Screening crystals that contain aluminium by band gap

The task is to find, among 8 crystals that contain aluminium, the one with a band gap of 6.46 eV within 0.20 eV. Calculations with LDA in the unnamed code treat the candidates one by one.

The candidates and their known mean atomic masses are as follows.

```
candidate         mean atomic mass (u)
AlPO4 (P2_1)                        20
ScAl3N4 (Cm)                        23
TiAl (CsCl type)                    37
AlNi (CsCl type)                    43
Ga3AlAs4 (P-43m)                    67
Al2Cu (I4/mcm)                      39
AlCl3 (C2/m)                        33
AlOOH (Pmn2_1)                      15
```

For crystals that contain aluminium, earlier results link a higher mean atomic mass to a smaller band gap in most cases. The choice of the next candidate follows this trend.

The first candidate is Al2Cu. Its band gap is 0.00 eV. Too low. A candidate with a lower mean atomic mass follows, namely AlPO4 at 20 u, and yields 5.52 eV. By a linear estimate, the target corresponds to a mean atomic mass of about 17 u. Of the candidates left, AlOOH with 15 u comes closest and returns 6.44 eV. This crystal meets the target of 6.46 eV, so no further candidate follows.